We look for a crystal with a maximum zone-centre phonon frequency without LO shift of 79 cm⁻¹, give or take 5 cm⁻¹, among 9 crystals with the hcp structure. Each candidate is calculated in turn with MACE-MPA-0 in MACE. Earlier calculations provide the mean nearest-neighbour distance of every candidate, as summarized in the following table.

| candidate | mean nearest-neighbour distance (Å) |
|---|---|
| Co | 2.4761 |
| Mg | 3.1751 |
| Cd | 3.0302 |
| Sn | 3.3697 |
| Ru | 2.6657 |
| Ir | 2.7265 |
| Pd | 2.7976 |
| Ag | 2.9402 |
| Na | 3.7197 |

In crystals with the hcp structure, as earlier results show, the maximum zone-centre phonon frequency without LO shift mostly decreases as the mean nearest-neighbour distance becomes larger. This served as our guide in the search.

For Cd, the first candidate, the calculated maximum zone-centre phonon frequency without LO shift is 85 cm⁻¹. To bring the value down, we take Sn, which has a larger mean nearest-neighbour distance (3.3697 Å). This gives 80 cm⁻¹. This is within the tolerance of the target value, so this crystal is the one we wanted and no further candidates need to be checked.